We searched 17 crystals that contain oxygen for one with a band gap of 2.34 eV, within 0.10 eV, computing the band gap of each candidate in turn with r2SCAN in the unnamed code. Earlier calculations provide the formation energy for the candidates, as summarised in the table.

<table>
<tr><th>candidate</th><th>structure</th><th>formation energy (eV/atom)</th></tr>
<tr><td>YV2InO8</td><td>I-4</td><td>−2.75</td></tr>
<tr><td>ZrO</td><td>rock salt</td><td>−2.45</td></tr>
<tr><td>Nb6PbO16</td><td>Amm2</td><td>−2.76</td></tr>
<tr><td>Zr2HfTiO8</td><td>Cmm2</td><td>−3.59</td></tr>
<tr><td>ZrNbPb2O6</td><td>Fm-3m</td><td>−2.40</td></tr>
<tr><td>CaMgSn2O6</td><td>R3</td><td>−2.38</td></tr>
<tr><td>KLaTi2O6</td><td>Amm2</td><td>−3.35</td></tr>
<tr><td>Rb2KTaNb2O9</td><td>P3m1</td><td>−2.77</td></tr>
<tr><td>ReO3</td><td>P6_322</td><td>−1.68</td></tr>
<tr><td>SrRuO3</td><td>Cmcm</td><td>−1.96</td></tr>
<tr><td>LaBiTe2O</td><td>P4/nmm</td><td>−1.72</td></tr>
<tr><td>Zn3AlInO6</td><td>R3m</td><td>−2.05</td></tr>
<tr><td>HfNbO4</td><td>Pmmn</td><td>−3.14</td></tr>
<tr><td>ZnO</td><td>P4_2/mnm</td><td>−1.60</td></tr>
<tr><td>Mn2ZnO6</td><td>P-31m</td><td>−1.57</td></tr>
<tr><td>WTeO6</td><td>Pmma</td><td>−1.53</td></tr>
<tr><td>LuTaO4</td><td>P2/c</td><td>−3.53</td></tr>
</table>

Among crystals that contain oxygen, a higher formation energy has mostly gone with a smaller band gap in earlier results, and this guides which candidate to try. A first calculation for ZrO yields a band gap of 0.00 eV. Too low, so a lower formation energy was needed next. Zr2HfTiO8, with a formation energy of −3.59 eV/atom, yields 3.01 eV. Joining the last two results by a straight line suggests a formation energy of roughly −3.34 eV/atom. The closest remaining candidate is KLaTi2O6, at −3.35 eV/atom, which yields 2.32 eV. This lies within the tolerance around the target of 2.34 eV, so this crystal is the one sought, found after three runs.